The task is to find the strain along [001] under uniaxial stress at which ScAlInN3 (Imm2) has a mean nearest-neighbour distance of 2.121 Å, within 0.001 Å. I use SevenNet-l3i5 in SevenNet 0.13.0 for the calculations. Keep in mind that the calculations cover just -1.5, -1, -0.5 and 0 %. Values in between were not computed.

I start at 0 % and get 2.130 Å. With the value too high, I look at what we know: stretching a crystal usually moves its atoms apart. This points me to -0.5 %, and that run gives 2.127 Å.

A straight line through the last two runs reaches the target at about -1.50 %. The nearest setting available is -1.5 %, and it gives 2.121 Å. The result lies within the tolerance, so I am done after three runs.